Calculations with PBE in VASP 6.6.1 search 12 crystals of space group Cm that contain tellurium for a density of 6.309 g/cm³, within 0.090 g/cm³. One candidate is calculated at a time. Each candidate's mean atomic mass is known beforehand, as listed below.

| candidate | mean atomic mass (u) |
|---|---|
| BeCd3Te4 | 107 |
| MgBeTe3 | 83 |
| Ge2Sb2Te5 | 114 |
| MgCd3Te4 | 109 |
| Si3Bi2TeSe2 | 98 |
| MgBe2Te3 | 71 |
| Te3Se | 115 |
| BaTe | 132 |
| Sn2Te | 122 |
| In5Bi7Te5Se7 | 134 |
| ScInTeSe | 92 |
| GeSb2Te4 | 118 |

The search was guided by earlier results for crystals of space group Cm that contain tellurium. In these, the density is mostly higher where the mean atomic mass is higher.

1. The search starts with Ge2Sb2Te5. The result is 5.885 g/cm³.
2. This lies below the target. A higher mean atomic mass is needed. GeSb2Te4 has 118 u and gives 6.072 g/cm³.
3. A linear estimate from the last two results gives a mean atomic mass of about 123 u. The closest remaining crystal is Sn2Te, at 122 u. Its result is 6.257 g/cm³.

This crystal is therefore the one sought.